## A target elastic constant C13 among crystals of space group P-6m2

The search covers 11 crystals of space group P-6m2 and looks for an elastic constant C13 of 91 GPa, allowing 3 GPa. Candidates are calculated singly with MACE-MPA-0+D3(BJ), using MACE.

For each candidate, the formation energy is known from previous calculations. The values are as follows.

```
candidate   formation energy (eV/atom)
WMoTe4                          -0.180
Ga2InCuO4                       -1.551
AlGaIn2Se6                      -0.518
WMoS4                           -0.972
Y2GaInS6                        -1.371
Ga2SeS                          -0.656
Sc2CdSnO6                       -2.396
Y2ScAlO6                        -3.601
WMoTe2S2                        -0.531
WMoSe4                          -0.648
BaSrPt2O6                       -1.615
```

The choice is guided by earlier results for crystals of space group P-6m2, where the elastic constant C13 is mostly lower when the formation energy is higher. For WMoTe4, the first crystal calculated, the elastic constant C13 is 13 GPa. This is too low, so the next candidate should have a lower formation energy. The choice is Sc2CdSnO6, whose formation energy is -2.396 eV/atom, and it gives 91 GPa. Since the result lies within the tolerance around the target of 91 GPa, this crystal is the one sought, and the search is complete.